Task: find the biaxial strain in the (0001) plane that gave Mg4TeSe3 (R3m) a density of 3.474 g/cm³, to within 0.007 g/cm³. The calculations were done with LDA in CP2K. Only -3, -2, -1 and 0 % were open to calculation, so the answer had to be chosen from among these values.

The first run, at -2 %, gave 3.560 g/cm³. The result so far was too high. Since stretching a crystal usually lowers its density, the next run used -1 %, which gave 3.517 g/cm³.

According to a straight line through the two latest points, the target lay near 0.0 %. A run at 0 %, as close to this as possible, gave 3.474 g/cm³. This fell within the tolerance, so the search was complete after three runs.